Locating a prescribed electron affinity among films with (100) faces

Question: which of the 10 films with (100) faces has an electron affinity of 2.3 eV, within 0.1 eV? The electron affinity is calculated with HSE06@PBE in GPAW, one candidate at a time. Before these calculations, the structures had been relaxed with PBEsol.

The table lists the band gap of each candidate as obtained in earlier calculations.

```
candidate,crystal structure,film,band gap (eV)
Al2B3N5(100),C2,6.3 Å,4.70
NaLaCd4P4(100),P2/m,7.0 Å,1.69
Y10Se2O13(100),–,"11 Å, Se at the surface",2.38
Cd3Te2Se(100),Imm2,4.5 Å,2.71
Al2InAs2P(100),I-4m2,6.1 Å,0.74
Al4GaP5(100),I-4,8.6 Å,1.29
HfSiO4(100),Pmn2_1,7.5 Å,5.16
MgAs2O6(100),P4_2/mnm,6.7 Å,3.90
Zn2HgSe3(100),Imm2,8.2 Å,2.22
Zn2HgTe2Se(100),Imm2,4.3 Å,2.39
```

Earlier results for films with (100) faces show that those with a larger band gap mostly have a smaller electron affinity. This guides the choice among the candidates.

Run 1, Zn2HgSe3(100): 4.0 eV. Too high, so a crystal with a larger band gap is next: MgAs2O6(100), with band gap 3.90 eV. It gives 5.8 eV. Result for MgAs2O6(100): further from the target, against expectation from band gap. The search continues nonetheless. Since the last result is too high, the next candidate has a larger band gap: HfSiO4(100), at 5.16 eV, giving 2.3 eV. The target is 2.3 eV, and this crystal meets it. Total: three runs.